Picking out one of the crystals of space group P-42_1m by its minimum direct gap

Using VASP with PBEsol, I went through 10 crystals of space group P-42_1m one at a time to find one with a minimum direct gap of 3.281 eV, within 0.070 eV. We already have the mean nearest-neighbour distance for all candidates from earlier calculations:

```
candidate   mean nearest-neighbour distance (Å)
Sr2MgGe2O7                               1.9028
Y2Si3N4O3                                1.7957
MgTaNbO6                                 1.9876
La2Si3N4O3                               1.8181
ZrGeO4                                   1.9357
HfTiO4                                   1.9694
Sr2MgSn2O7                               2.0423
TiAg4Se2S2                               2.4343
YNbO4                                    2.0041
GeSnO4                                   1.9271
```

Earlier results for crystals of space group P-42_1m show that those with a larger mean nearest-neighbour distance mostly have a smaller minimum direct gap. That guides which candidate to try.

1. Starting with ZrGeO4, the calculated minimum direct gap is 2.523 eV.
2. Too low. Going to a smaller mean nearest-neighbour distance, I picked Y2Si3N4O3 (1.7957 Å), which gives 3.382 eV.
3. A straight line through the last two results puts the target at a mean nearest-neighbour distance of about 1.8122 Å. Among the remaining candidates, La2Si3N4O3 comes nearest, at 1.8181 Å. It gives 3.263 eV.

That is the one. Finished after three runs.